Among 10 crystals of space group Cm that contain oxygen, one is sought whose effective hole mass equals 0.5 mₑ to within 0.1 mₑ. Candidates are calculated one by one with PBEsol in SIESTA. The geometries come from an earlier relaxation with PBE.

The table lists the minimum direct gap of each candidate, taken from earlier calculations.

```
candidate  minimum direct gap (eV)
Y4S5O                         2.15
Sc3InO6                       3.40
AlGa3O6                       2.31
ScAl3O6                       4.20
Al3GaO6                       3.56
Lu4S5O                        2.15
ZnCdSn2O4                     1.13
SiGeN2O                       3.40
Ta2O5                         2.97
ZnSnBi2O6                     2.73
```

Earlier results for crystals of space group Cm that contain oxygen show that those with a larger minimum direct gap mostly have a larger effective hole mass. This guides the choice.

The search starts with AlGa3O6, which gives 3.4 mₑ. To bring the value down, a candidate with a smaller minimum direct gap is taken: Y4S5O, at 2.15 eV. The result is 0.5 mₑ. The result matches the target of 0.5 mₑ within the tolerance. This crystal is the one looked for.